### The biaxial strain in the (0001) plane that gives La (hcp) a chosen volume per atom

At what biaxial strain in the (0001) plane does the volume per atom of La (hcp) come to 38.4 Å³, within a tolerance of 0.1 Å³? Calculations with r2SCAN in GPAW 26.7.0 are used to find out. For this question the available runs cover -0.8, 0, +0.8 and +1.6 % only.

Starting at 0 %, the calculation gives 38.0 Å³. Given that stretching a crystal usually gives it more volume, a result that is too low calls for a move toward +0.8 %. The run there gives 38.4 Å³. This meets the target of 38.4 Å³ within the tolerance, and the search is complete.